To answer at which share of Si replaced by Ge the lattice parameter a of RuSi (P2_13) reaches 4.81 Å within 0.01 Å, runs with HSE06 in the unnamed plane-wave code are carried out. Only the settings 0, 25, 50, 87.5 and 100 % were available for the runs.

With 100 % as the first setting, the result is 4.83 Å. A value that is too high at an end of the range leaves just one direction to go. So the search moves to 50 %. This run gives 4.76 Å. According to a linear estimate from the last two runs, the target lies near 86 %. The closest available setting, 87.5 %, gives 4.81 Å. This is within the tolerance, so the search ends here.